This section searches 11 films that contain germanium for an ionisation energy of 4.9 eV ± 0.2 eV. Calculations use PBE0@PBE in GPAW 26.7.0, one candidate at a time. Structure relaxation was carried out with r2SCAN prior to the calculations reported here.

Earlier calculations give the following band gap for each candidate.

```
candidate,crystal structure,film,band gap (eV)
Si2Ge3Sn(010),Imm2,"18.2 Å, H-capped",1.755
SiGe(110),zinc blende,"5.9 Å, H-capped",2.818
MgGeO2(001),Pnma,5.0 Å,4.753
SiGeO4(100),P2_1,4.3 Å,7.043
Si5Ge(100),Imm2,"3.9 Å, H-capped",3.574
Ge3N4(0001),P6_3/m,4.6 Å,2.267
SiGe5(010),Imm2,"12.1 Å, H-capped",2.057
Al2SiGeO7(010),Cm,7.8 Å,5.552
GeSnSeS(11-20),R3m,4.0 Å,2.418
CaGaGeH(11-20),P3m1,4.2 Å,1.683
GeO2(110),I-42d,9.0 Å,4.992
```

In earlier results for films that contain germanium, band gap and ionisation energy mostly rise together: a larger band gap means a higher ionisation energy. This informs which candidate is tried.

1. First calculated: SiGe(110), with an ionisation energy of 5.4 eV.
2. Above target. A candidate with a smaller band gap is taken: GeSnSeS(11-20), band gap = 2.418 eV, giving 5.6 eV.
3. GeSnSeS(11-20) does not follow the rule of thumb: its result lies further from the target. Band gap alone does not determine the outcome. Since the value is above the target, Si2Ge3Sn(010) is chosen for its smaller band gap (1.755 eV). Result: 4.8 eV.

The result matches 4.9 eV, so this crystal is the one sought. The search ends after three runs.